### Candidates among crystals that contain manganese for a wanted maximum atomic spin moment

The target was a maximum atomic spin moment of 3.55 μB, within 0.09 μB. The candidates were 12 crystals that contain manganese. I calculated one at a time, with PBEsol in FLEUR MaX-R8.1. Earlier calculations give the density of states near the Fermi level for each candidate:

\begin{tabular}{lrr}
\hline
candidate & structure & DOS within 0.2 eV of the Fermi level (states/eV per atom) \\
\hline
La2MnFeSi2 & P-4m2 & 1.067 \\
Mn3Sn & P6\_3/mmc & 1.044 \\
LaMnZn2 & P4/mmm & 0.771 \\
LiMnPd2 & Heusler & 0.295 \\
MnFe5Co4 & P4/mmm & 0.936 \\
MnFe2Ni3 & C2/m & 1.384 \\
MnPb & P2\_13 & 0.932 \\
MnAu2Sn & Heusler & 0.313 \\
Mn3Zn4W & P4/mmm & 0.548 \\
Mn3Zn4Ag & Cmmm & 0.657 \\
MnCd2 & P4/mmm & 0.687 \\
MnFeNi6 & Fm-3m & 0.776 \\
\hline
\end{tabular}

I chose by density of states near the Fermi level. In earlier results for crystals that contain manganese, crystals with a higher density of states near the Fermi level mostly have a smaller maximum atomic spin moment.

1. The first run was for MnAu2Sn. It gave a maximum atomic spin moment of 4.02 μB.
2. The value was too high, so the next candidate needed a higher density of states near the Fermi level. Mn3Zn4Ag has 0.657 states/eV per atom. Its result was 2.96 μB.
3. A linear estimate from the last two results points to a density of states near the Fermi level near 0.466 states/eV per atom. The closest remaining candidate is Mn3Zn4W (0.548 states/eV per atom). The result was 3.06 μB.

The search came up empty after three runs. For a target of 3.55 μB, the results and the search rule say the density of states near the Fermi level should lie between 0.313 states/eV per atom and 0.548 states/eV per atom. No untried candidate does. MnAu2Sn was the closest, at 4.02 μB.